Determination of the share of In replaced by B at which InP (zinc blende) attains a specified volume per atom

The aim is to find the share of In replaced by B at which InP (zinc blende) has a volume per atom of 21.0 Å³, to within 0.7 Å³. Calculations were performed with PBEsol using Quantum ESPRESSO. Calculations are available only at the following settings: 0, 25, 50, 75 and 100 %.

The search begins at 100 %, where the result is 11.5 Å³.

A value that is too low at the outermost setting leaves only one direction open. This was the outcome of the first run, and the search continued with 50 %, which gave 17.5 Å³.

A straight line through the last two runs reaches the target at about 21 %. The nearest available setting is 25 %, which gives 21.1 Å³.

This is within the tolerance, and the search ends here.